Which of 9 crystals of four elements has a mean nearest-neighbour distance of 1.5916 Å, within 0.0300 Å? The mean nearest-neighbour distance is calculated with PBEsol in VASP 6.6.1, one candidate at a time.

Candidates with their known mean atomic mass:

```json
[
  {"candidate": "AlHgW2O8 (C2/c)", "mean atomic mass (u)": 60.27},
  {"candidate": "ZrHf2Si3O12 (P1)", "mean atomic mass (u)": 40.25},
  {"candidate": "GdAlGa2O6 (Cm)", "mean atomic mass (u)": 41.97},
  {"candidate": "NbCrS2O10 (P4)", "mean atomic mass (u)": 26.36},
  {"candidate": "CdGeAs4C2 (P-6m2)", "mean atomic mass (u)": 63.59},
  {"candidate": "CoNiMoSi3 (R3m)", "mean atomic mass (u)": 49.64},
  {"candidate": "SnSeSN2 (I-4m2)", "mean atomic mass (u)": 51.55},
  {"candidate": "YSc2InN4 (R3m)", "mean atomic mass (u)": 43.71},
  {"candidate": "TiTaPtRu (Pmmm)", "mean atomic mass (u)": 131.24}
]
```

For crystals of four elements, a higher mean atomic mass has mostly gone with a larger mean nearest-neighbour distance in earlier results. This guides the choice here.

1. For TiTaPtRu, taken first, the calculated mean nearest-neighbour distance is 2.7180 Å.
2. Too high, so next a crystal with a lower mean atomic mass: ZrHf2Si3O12 (mean atomic mass 40.25 u), which gives 1.7110 Å.
3. Linear estimate from the last two results: target near a mean atomic mass of 29.46 u. Closest remaining candidate is NbCrS2O10 (26.36 u). Result: 1.5803 Å.

This is the crystal sought (target 1.5916 Å). Search stopped after three runs.